# Data on PbTiO3 (P4mm): strain along [110] under uniaxial stress and the resulting transverse strain

At which strain along [110] under uniaxial stress does the transverse strain of PbTiO3 (P4mm) come to 0.9 %, within 0.1 %? Calculations with PET-OMat-S+D3(BJ) in UPET are used to answer this. Calculations are available only at the following settings: -1.6, -0.8, +0.8 and +1.6 %.

At +0.8 %, the first run yields -0.5 %. It is known that a crystal that is stretched in one direction usually shrinks across it. With the current value too low, the next run therefore uses -1.6 % and returns 1.7 %.

The last two runs, joined by a straight line, point to about -0.73 %. The nearest setting that can be used is -0.8 %, giving 0.9 %. As this falls within the tolerance, the search is complete.